A target density of states near the Fermi level among films that contain ruthenium

The aim is to find, among 10 films that contain ruthenium, one with a density of states near the Fermi level of 0.615 states/eV per atom, within a tolerance of 0.030 states/eV per atom. The calculations use PBE in the unnamed code and are done one candidate at a time. We already have the mean nearest-neighbour distance of every candidate from earlier calculations. These values are:

| candidate | crystal structure | film | mean nearest-neighbour distance (Å) |
|---|---|---|---|
| Zr3RuW2Si3(010) | – | 12 Å, Si at the surface | 2.60 |
| RuWO4(100) | Cmmm | 10.2 Å | 1.93 |
| ZrNiRuSi2(100) | I-4m2 | 7.7 Å | 2.41 |
| Al2CoRu(110) | Heusler | 8.3 Å | 2.51 |
| NiRu5(100) | Pmn2_1 | 6.8 Å | 2.52 |
| Fe7Ru2C3(100) | – | 8 Å, Ru at the surface | 1.96 |
| RuBiO3(11-20) | R3c | 5.8 Å | 2.00 |
| TaNbRu2(110) | P4/mmm | 4.3 Å | 2.62 |
| Fe2NiRu(110) | P4/mmm | 4.2 Å | 2.45 |
| CoNiRuGe6(11-20) | P3m1 | 8.1 Å | 2.42 |

We rely on a trend seen in earlier results for films that contain ruthenium. Those with a larger mean nearest-neighbour distance mostly have a higher density of states near the Fermi level.

We start with NiRu5(100). Its density of states near the Fermi level is 1.473 states/eV per atom. Since the result exceeds the target, the next choice is RuWO4(100), whose mean nearest-neighbour distance of 1.93 Å is smaller. It yields 0.635 states/eV per atom. This crystal meets the target of 0.615 states/eV per atom, and the search stops after two runs.